### Screening of crystals that contain lithium for a target Fermi velocity

The search covers 10 crystals that contain lithium, with the aim of finding a Fermi velocity of 12.052 ×10⁵ m/s (tolerance 0.200 ×10⁵ m/s). Candidates were calculated one after another with optB88-vdW in CP2K 2026.2.

Values of the volume per atom from earlier calculations are collected below for all candidates.

```
candidate  structure  volume per atom (Å³)
Li2GaPt        F-43m                  14.1
Li2GaPd        F-43m                  14.3
LiAu2      CdI2 type                  16.5
Li2GaRh        F-43m                  13.6
Li2GaAu        F-43m                  15.2
LiIn           Fd-3m                  20.7
Li2AlAg        F-43m                  15.9
Li2AlPt        F-43m                  13.9
LiIn       CsCl type                  19.9
LiRh2As      Heusler                  13.3
```

Earlier results for crystals that contain lithium show that those with a larger volume per atom mostly have a higher Fermi velocity. This trend guided the choice of candidates.

The search starts with Li2AlPt, which gives 8.624 ×10⁵ m/s. To raise the result, a candidate with a larger volume per atom was selected: LiAu2, with 16.5 Å³. It gives 11.950 ×10⁵ m/s. This crystal is the one sought, and the search ends after two runs.